Problem: find the biaxial strain in the (001) plane for which the density of states near the Fermi level of Ti2Ta2Nb2C3 (C2/m) is 0.426 states/eV per atom, within 0.007 states/eV per atom. Method: calculations with r2SCAN, carried out in VASP. Runs are possible at -0.75, 0, +0.75 and +1.5 % and at no other setting.

Starting at 0 %, we obtain 0.447 states/eV per atom. Too high so far. To learn which way the value moves, we make a second run at +1.5 %, which gives 0.527 states/eV per atom.

This moved the value the wrong way. A run at -0.75 %, on the other side, gives 0.412 states/eV per atom. Since -0.75 % and 0 % are neighbouring settings whose results enclose the target of 0.426 states/eV per atom, and neither result falls within the tolerance, no available setting meets the target. We report -0.75 %, which comes closest with 0.412 states/eV per atom. A straight line between the two results puts the target at about -0.45 %.

To close, the runs are gathered in one table, kept in the order in which they were made.

```
strain (%),DOS within 0.2 eV of the Fermi level (states/eV per atom)
0,0.447
1.5,0.527
-0.75,0.412
```